To find the pressure that brings the mean nearest-neighbour distance of BaS (rock salt) to 3.209 Å within 0.003 Å, runs with MACE-MPA-0 in MACE 0.3.16 are made at several settings. Runs could be performed at 0, 1, 2 and 3 GPa and at no other settings.

At 0 GPa, the first run yields 3.232 Å.
The value so far was too high. Since pressure usually brings the atoms closer together, the next run moved to 2 GPa, which gave 3.187 Å.
The last two runs, joined by a straight line, point to about 1.0 GPa. The closest available setting, 1 GPa, gives 3.208 Å.
That result is within the tolerance, and no further runs were needed.